The task: find, among 15 crystals of space group Pm, a crystal whose effective hole mass is 1.32 mₑ within 0.07 mₑ. We run r2SCAN in VASP, one candidate at a time. The atoms sit where a prior PBEsol relaxation put them.

Earlier calculations provide the band gap for every candidate, listed in the following table.

```
candidate       band gap (eV)
CdPbTeSO6                2.70
KInH2O2                  0.44
BaSrTe2O6                2.37
NbVO5                    1.21
Al3Ga2In3As6P2           1.29
Mg2Cd2HgSe4S             0.94
ZrSi4GeN8                3.03
AlGaIn2Se4               1.08
Zr2SiGeO8                2.97
CdGeH2O4                 1.98
Si2GeSnO8                3.03
Al5Ga2InAs6P2            1.61
Al8SbAs7                 1.64
MgZnCd2Se4               1.71
Li2SeC2SN2               4.48
```

In earlier results for crystals of space group Pm, the effective hole mass was mostly larger where the band gap was larger. This tells us which candidate to try next. For Al3Ga2In3As6P2, the first candidate, the effective hole mass is 0.20 mₑ. That is too low, so the next pick has a larger band gap: ZrSi4GeN8, at 3.03 eV. It gives 1.33 mₑ. That is close enough to 1.32 mₑ. This crystal is the answer, and the search took two runs.